### Setting the minimum direct gap of MgO (R-3m) by biaxial strain in the (0001) plane

This search finds the biaxial strain in the (0001) plane that gives MgO (R-3m) a minimum direct gap of 4.80 eV, within 0.02 eV. Each run is an rSCAN calculation in VASP 6.6.1. The crystal structures were relaxed beforehand with PBEsol. Calculations are available only at 0, +0.5, +1 and +1.5 %.

The first run, at 0 %, gives 4.92 eV. Starting from an end of the range gave a value that was too high. All remaining settings lie on one side, and +0.5 % is next. The result is 4.79 eV. This matches the target within the tolerance. The search ends here, after two runs. By interpolation, the setting for exactly 4.80 eV is about +0.462 %.